Locating the biaxial strain in the (001) plane at which GaInP2 (P-4m2) reaches a set in-plane stress

Using CP2K 2026.2 with PBE, we vary the biaxial strain in the (001) plane for GaInP2 (P-4m2) until its in-plane stress comes to -2.10 GPa, within 0.20 GPa. Only the settings -2, -1, +1 and +2 % can be computed, and the search is restricted to them.

Starting from -1 %, the calculation returns -1.07 GPa. So far the result is too high. It is known that more stretching needs more tensile stress. This points to -2 % as the next setting, which yields -2.21 GPa. With this, the target is met and the search is complete.